Among 11 films that contain niobium, we look for one with a surface energy of 2.86 J/m², within 0.05 J/m². We calculate candidates one by one with SevenNet-0 in SevenNet.

We already know the mean nearest-neighbour distance of each candidate from previous calculations. The values are as follows.

| candidate | crystal structure | film | mean nearest-neighbour distance (Å) |
|---|---|---|---|
| NbFeSb(110) | half-Heusler | 6.3 Å | 2.5068 |
| Hf2NbN3(001) | Immm | 4.7 Å | 2.1520 |
| Nb3Co8(100) | C2/m | 8.0 Å | 2.5147 |
| TaNbC2(10-10) | P-3m1 | 8.1 Å | 2.2079 |
| Nb2AlC(10-10) | P6_3/mmc | 8.1 Å | 2.3152 |
| NbVC2(110) | P4/mmm | 6.5 Å | 2.1033 |
| Nb2Mo3(100) | C2/m | 19.4 Å | 2.6802 |
| Nb2CN(11-20) | R-3m | 9.4 Å | 2.1436 |
| Ta2NbN3(10-10) | P-62m | 4.5 Å | 2.0311 |
| ScNbInC(10-10) | P6_3mc | 11.3 Å | 2.3697 |
| TiNbO4(010) | Cmmm | 10.2 Å | 1.9505 |

The choice follows a trend seen in earlier results for films that contain niobium. Those with a larger mean nearest-neighbour distance mostly have a higher surface energy. Our first choice, Nb2CN(11-20), yields 1.97 J/m². We need a higher value, so we choose NbFeSb(110), with a larger mean nearest-neighbour distance of 2.5068 Å. Its result is 1.42 J/m². Contrary to the rule of thumb, NbFeSb(110) takes us further from the target. Clearly, the mean nearest-neighbour distance is not all that counts. We need a higher value, so we choose Nb2Mo3(100), with a larger mean nearest-neighbour distance of 2.6802 Å. Its result is 2.86 J/m². With this crystal the search is complete after three runs, since it is the one we are looking for.